Using Quantum ESPRESSO with LDA, we search for the thickness of a film with (111) faces at which the band gap of K2S (antifluorite) equals 2.011 eV within 0.004 eV. Each crystal structure was first relaxed with r2SCAN, and the calculations were then performed on the relaxed structures. The runs are restricted to 4.2, 8.5, 12.7 and 17 Å, and no other settings can be used.

The first calculation is made at 8.5 Å and gives 1.995 eV. The value is too low. A second run, at 4.2 Å, is needed to see which direction helps, and it gives 1.882 eV.

This was the wrong direction. A run at 17 Å, on the other side, yields 2.024 eV. Since the target falls between the values obtained at 8.5 Å and 17 Å, we try 12.7 Å, which lies between them, and obtain 2.013 eV. As this falls within the tolerance, we stop the search, having made four runs in total.

Below is a summary of all the runs, kept in the order in which they were made.

```
thickness (Å)  band gap (eV)
8.5                    1.995
4.2                    1.882
17                     2.024
12.7                   2.013
```